For TaNbCN (P4/mmm), where does the density hit 11.840 g/cm³, to within 0.040 g/cm³, as we vary the biaxial strain in the (001) plane? We find out with PBE in CP2K. What we have to work with is a fixed set of settings, namely -2.4, -1.2, 0, +1.2 and +2.4 %.

First we try 0 %. That gives 11.406 g/cm³. What we have so far is too low. Physics helps here: stretching a crystal usually lowers its density. Following that, the next setting is −1.2 %, and it gives 11.629 g/cm³.

A straight line through the last two runs reaches the target at about −2.3 %. The nearest setting we can use is −2.4 %, and it gives 11.862 g/cm³. So we have hit the target of 11.840 g/cm³ within the tolerance, and it took three runs in total.